This search goes through 9 films with (11-20) faces that contain tellurium to find a net spin moment per atom of 0.96 μB within 0.02 μB. The calculations use PBEsol in GPAW 26.7.0, one candidate at a time.

The table below gives the mean nearest-neighbour distance of each candidate. All values come from earlier calculations.

```
candidate,crystal structure,film,mean nearest-neighbour distance (Å)
MnHgTe2(11-20),R3m,9.1 Å,2.6845
CrCdTeS(11-20),P3m1,5.7 Å,2.4303
CrFeTeSe(11-20),P3m1,5.8 Å,2.3869
ZnCrTe2(11-20),R-3m,5.9 Å,2.7320
MnCdTe2(11-20),P-3m1,4.1 Å,2.8251
Fe2TeSe(11-20),P-6m2,5.8 Å,2.3816
MnCdTeSe(11-20),R3m,4.4 Å,2.5338
ZnCoTe2(11-20),R3m,6.2 Å,2.4733
MnHgTeSe(11-20),P3m1,8.8 Å,2.5457
```

The choice of candidates is guided by earlier results for films with (11-20) faces that contain tellurium. In these, the net spin moment per atom is mostly larger when the mean nearest-neighbour distance is larger.

The search starts with ZnCoTe2(11-20), which gives 0.48 μB. The result is below the target. A larger mean nearest-neighbour distance is chosen next: ZnCrTe2(11-20), with 2.7320 Å, which gives 0.96 μB. This value is within the tolerance. The search ends with this crystal, after two runs.